# Searching crystals of space group Pmm2 for a target volume per atom

This search looks for a volume per atom of 12.997 Å³, within 0.500 Å³, among 11 crystals of space group Pmm2, calculating one candidate at a time with PET-OMat-S in UPET.

Each candidate's mean atomic mass is known in advance and listed below.

```
candidate   mean atomic mass (u)
NiCu2Ag                    73.41
Zr3Zn2Ag3                  91.01
MoTeO6                     39.94
Ag3AuPb3Sb                157.99
ZrNiSi2                    51.52
KHf2BiO6                   70.11
TiNbAl2Co4                 53.81
Cu3Ag3Bi2                 116.53
GaInAsP                    72.61
ZrTiPb2O6                  64.95
Ni4PtSi2Ge                 69.83
```

For crystals of space group Pmm2, earlier results show mean atomic mass and volume per atom mostly rising together. A higher mean atomic mass therefore points to a larger volume per atom.

1. The first candidate is KHf2BiO6, with a volume per atom of 14.348 Å³.
2. Above the target. Next is ZrTiPb2O6, whose mean atomic mass is lower at 64.95 u, giving 14.348 Å³.
3. Since the result lies above the target, TiNbAl2Co4 comes next, with a lower mean atomic mass of 53.81 u. Its value is 13.003 Å³.

This is the crystal the search was looking for.